Target: a Fermi velocity of 11.082 ×10⁵ m/s for InPd (CsCl type), tolerance 0.050 ×10⁵ m/s. Variable: pressure. Calculations: PBEsol in VASP. Calculations can be carried out for 0, 2.5, 5, 7.5 and 10 GPa only, and at no other setting.

Starting at 0 GPa, the calculation gives 10.311 ×10⁵ m/s. The extreme setting used first gave a value below the target, so the search continues on one side only, with 5 GPa. The result is 10.889 ×10⁵ m/s. Drawing a straight line through the last two points puts the target near 6.7 GPa. The run at 7.5 GPa, the closest available setting, gives 11.106 ×10⁵ m/s. The result meets the target of 11.082 ×10⁵ m/s within tolerance. The search ends after three runs.